This record addresses the following question: which of 11 crystals that contain silicon has a density of 10.85 g/cm³, within 0.30 g/cm³? The density is calculated for one candidate at a time with PBEsol in GPAW 26.7.0. The candidates and their known mean atomic mass are as follows.

| candidate | structure | mean atomic mass (u) |
|---|---|---|
| ZrHfCo2Ni2Si4 | C2/m | 61.73 |
| ZrHf3Si6Ge2 | C2 | 78.37 |
| Ta2SiGe3 | C2 | 101.31 |
| Si4PbC5 | I-4 | 37.96 |
| TiNbSi2 | Cmmm | 49.24 |
| SiGe5 | P3m1 | 65.21 |
| Y4HfSi3O14 | R-3m | 38.29 |
| Pt6SiGe2 | P-62m | 149.31 |
| PdPt3Si4 | P2_1/m | 100.50 |
| Zn3SiS | P3m1 | 51.26 |
| TaNiSi2 | I4/mmm | 73.95 |

The choice of candidate is guided by earlier results for crystals that contain silicon: where the mean atomic mass is higher, the density is mostly higher as well. The first candidate is SiGe5, with a density of 4.83 g/cm³. Since the result is below target, Ta2SiGe3 is chosen for its higher mean atomic mass of 101.31 u. It gives 10.81 g/cm³. This value lies within the tolerance, which identifies the crystal sought. The search stops after two runs.